Using GPAW and PBE, we search for the share of As replaced by P at which BeGeAs2 (R3m) reaches a density of 4.4 g/cm³ within 0.1 g/cm³. Calculations are available only at the following settings: 0, 25, 50, 75 and 100 %.

Starting at 50 %, the calculation yields 4.1 g/cm³. One run cannot show whether to increase or decrease the setting, and the value is too low. At 75 % we obtain 3.7 g/cm³. Drawing a straight line through the last two points gives an estimate of about 31 %. We run the nearest setting, 25 %, and get 4.4 g/cm³. With this result inside the tolerance, the search ends after three runs.